The search covers 8 crystals of space group Imm2 that contain sulfur, looking for one with a band gap of 1.59 eV, within 0.10 eV. Each candidate is calculated separately with TASK in GPAW. All geometries had first been relaxed with PBEsol, a different method from the one used here. The following table lists the known mean atomic mass of each candidate.

```
candidate  mean atomic mass (u)
BeHg2Te2S                116.24
Cd2HgSeS2                 94.75
CdHg2Te2S                133.47
ZnCd2SeS2                 72.22
BeCd2SeS2                 62.82
MgHg2Te2S                118.79
MgCd2SeS2                 65.37
ZnHg2Te2S                125.64
```

A pattern from earlier results for crystals of space group Imm2 that contain sulfur helps here: those whose mean atomic mass is higher mostly have a band gap that is smaller. For CdHg2Te2S, the first candidate, the result is 0.48 eV. The value is below the target, so the next choice is MgHg2Te2S, with a lower mean atomic mass of 118.79 u, and it gives 0.86 eV. A straight-line estimate from the last two runs calls for a mean atomic mass of around 90.59 u. Next comes Cd2HgSeS2, the nearest remaining candidate at 94.75 u, which gives 1.53 eV. That is close enough to the target to end the search, after three runs, with this crystal.